Adjusting the thickness of a film with (010) faces until SrN6 (Fddd) has the wanted mean nearest-neighbour distance

You want to know what thickness of a film with (010) faces brings the mean nearest-neighbour distance of SrN6 (Fddd) to 1.3804 Å, give or take 0.0004 Å. I find out with PBEsol in the unnamed plane-wave code. I can run the calculations at 5.7, 8.6, 11.5 and 14.4 Å and at no other settings.

Starting at 14.4 Å, I get a value of 1.3818 Å. The first run was made at an extreme of the available settings, and the value obtained was too high. Only the settings on one side therefore remain, and 8.6 Å is taken next. It gives 1.3778 Å.

The target sits between what 8.6 Å and 14.4 Å give. I run 11.5 Å, between them, which gives 1.3804 Å. That result is close enough to 1.3804 Å, and the search ends after three runs.